**Tuning the longitudinal speed of sound of GaSb (zinc blende) through the share of Ga replaced by Al**

We want to find the share of Ga replaced by Al at which the longitudinal speed of sound of GaSb (zinc blende) reaches 4.464 km/s, within 0.030 km/s. To answer this, we run PBE+D3 calculations in SIESTA. We are restricted here to a fixed set of settings, namely 25, 50, 75 and 100 %.

A first run at 100 % gives a value of 4.803 km/s. Too high at the first, end-of-range setting. That leaves settings on one side only. The next, 75 %, gives 4.619 km/s. By a linear estimate through the last two runs, the target lies near 54 %. The run at 50 %, the nearest available setting, gives 4.452 km/s. Since this falls within the tolerance, the search ends after three runs.